Search among single layers that contain oxygen for a target minimum direct gap

Which of 12 single layers that contain oxygen has a minimum direct gap of 3.75 eV, within 0.10 eV? The minimum direct gap is calculated with LAK in VASP, one candidate at a time. Known values of the mean nearest-neighbour distance, from previous calculations, for all candidates:

\begin{tabular}{lr}
\hline
candidate & mean nearest-neighbour distance (Å) \\
\hline
PbO & 2.353 \\
CdSn3O4 & 2.185 \\
SrBiO2F & 2.279 \\
ScAlO3 & 1.920 \\
MgSn3O4 & 2.098 \\
LiIO4 & 1.815 \\
HfO2 & 2.100 \\
MoO3 & 1.760 \\
AlGaO3 & 1.829 \\
LiBrO4 & 1.695 \\
W3MoO8 & 2.042 \\
AlInO3 & 1.979 \\
\hline
\end{tabular}

The choice of the next candidate follows a trend from earlier results for single layers that contain oxygen: where the mean nearest-neighbour distance is larger, the minimum direct gap is mostly smaller.

Run 1: PbO, with a minimum direct gap of 2.89 eV.

Too low. A crystal with a smaller mean nearest-neighbour distance is chosen, CdSn3O4 (2.185 Å), and gives 1.41 eV.

CdSn3O4 moved the value away from the target. The mean nearest-neighbour distance is therefore not the only factor, and the search continues. Since the value is below the target, the search moves to a smaller mean nearest-neighbour distance. LiIO4, at 1.815 Å, yields 3.77 eV.

The crystal meets the criterion, so no further candidate is needed. Total: three runs.